The question is at which pressure the lattice parameter c of TiAl3 (I4/mmm) reaches 8.4856 Å, within 0.0070 Å. I answer it with r2SCAN calculations in VASP. I can run the calculation at 0, 1.5, 3 and 6 GPa and at no other setting.

A first calculation at 0 GPa yields 8.5589 Å. The value so far is too high. Since pressure usually shortens the lattice parameters, I moved to 3 GPa, which gave 8.4855 Å. This value is acceptable, and I stopped the search.